Which strain along [100] under uniaxial stress brings the uniaxial stress of Ta2W2CN (P2/m) to −2.51 GPa, give or take 0.50 GPa? Runs with PBEsol in VASP 6.6.1 settle it. The available runs cover -1.5, -0.75, +0.75 and +1.5 % and nothing in between.

A first run at +1.5 % returns 4.16 GPa. It is known that more stretching needs more tensile stress. With the current value too high, the search moves to +0.75 % and obtains 2.17 GPa.

Drawing a straight line through the last two points puts the target near −1.01 %. The closest setting we can use is −0.75 %, and it yields −2.45 GPa. With the target reached within the tolerance, no further runs are needed. In total the search took three runs.